Which of 15 crystals that contain tin has a band gap of 1.406 eV, to within 0.100 eV? To answer this, the band gap is calculated candidate by candidate with PBE, using ABINIT. The table below gives, for each candidate, the formation energy obtained in earlier calculations.

```
candidate    structure  formation energy (eV/atom)
Ge4SnTe3Se2       I4mm                     −0.1352
Si2GeSnO8           Pm                     −1.9792
CaTi2SnO6         Amm2                     −2.7180
ZrSnO4        I4_1/amd                     −2.2487
Hf2Ge3SnN8          Pm                     −0.3743
Ca2SnO4           Pbam                     −2.4463
Ge5SnN8          F-43m                      0.1081
Cu2ZnSnS4        I-42m                     −0.4613
Cs2SnI4Br2        Imm2                     −1.1568
Nb6SnSb           Pm-3                     −0.2320
MgSnSeS            R3m                     −0.8194
ZrSnS4            Imma                     −0.9015
SrSnO3          I4/mcm                     −2.1542
NaSn2BiO6         P4mm                     −1.3793
SiSnC2            P3m1                      0.4217
```

The choice of candidate follows a trend seen in earlier results for crystals that contain tin: where the formation energy is higher, the band gap is mostly smaller.

1. We begin with MgSnSeS, and the calculation gives 0.514 eV.
2. Because the last result is too low, we move to SrSnO3, whose formation energy of −2.1542 eV/atom is lower. The calculation yields 1.529 eV.
3. By a straight line through the last two results, the target lies near a formation energy of −1.9924 eV/atom. Si2GeSnO8 comes closest among the rest (−1.9792 eV/atom) and gives 2.063 eV.
4. Contrary to the guiding rule, Si2GeSnO8 moved the result away from the target, indicating that more than the formation energy is involved. We continue with the remaining candidates. Since the result lies above the target, we turn to a crystal with a higher formation energy, namely Cs2SnI4Br2 at −1.1568 eV/atom. It gives 0.466 eV.
5. From the last two results on a straight line, the target lies at about −1.6409 eV/atom in formation energy. The run on NaSn2BiO6 (−1.3793 eV/atom) gives 1.389 eV.

With this value inside the tolerance, the crystal sought has been found, and the search ends after five runs.